I looked for the pressure at which Hf2TiN2O (I4/mmm) has a density of 11.68 g/cm³, allowing 0.03 g/cm³ either way, using PBEsol in VASP. The calculations can only be carried out at 0, 4, 8, 12 and 16 GPa, so the answer is limited to these settings.

At 0 GPa, the first calculation gave 11.52 g/cm³.

It is known that pressure raises the density. As the value was too low, the next run used 4 GPa, and the result was 11.68 g/cm³. As this is within the tolerance, no further runs were needed. The search took two runs in total.